**Biaxial strain in the (0001) plane as a means of adjusting the volume per atom of ReMo3S8 (P-6m2)**

We sought the biaxial strain in the (0001) plane at which the volume per atom of ReMo3S8 (P-6m2) reaches 16.48 Å³, within 0.08 Å³, using PBE+D3(BJ) calculations in the unnamed code. Only the settings -3, -1.5, 0, +1.5 and +3 % can be computed.

The starting point was 0 %, which gave 17.18 Å³. So far the result is too high. It is known that stretching a crystal usually gives it more volume. The search therefore moves to −3 %. There the value is 16.46 Å³.

This meets the tolerance. In total, the search required two runs. From interpolation between the runs, exactly 16.48 Å³ corresponds to about −2.92 %.